At which pressure does the minimum direct gap of FeSbO2F2 (C2/c) come to 0.329 eV, within 0.010 eV? Calculations with LDA in GPAW are used to answer this. The crystal structures were relaxed with r2SCAN before these calculations. No runs can be made at settings other than 0, 2, 4 and 6 GPa.

A first run at 6 GPa yields 0.198 eV.

Starting from an extreme setting gave a value that is too low. That leaves settings on one side only, and the next run, with 4 GPa, gives 0.257 eV.

A linear estimate based on the last two runs gives roughly 1.6 GPa. The next run uses 2 GPa, nearest to that, and yields 0.324 eV.

This meets the target within the tolerance. The search ends after three runs.

Runs described in this section are collected below in the order they were carried out.

| pressure (GPa) | minimum direct gap (eV) |
|---|---|
| 6 | 0.198 |
| 4 | 0.257 |
| 2 | 0.324 |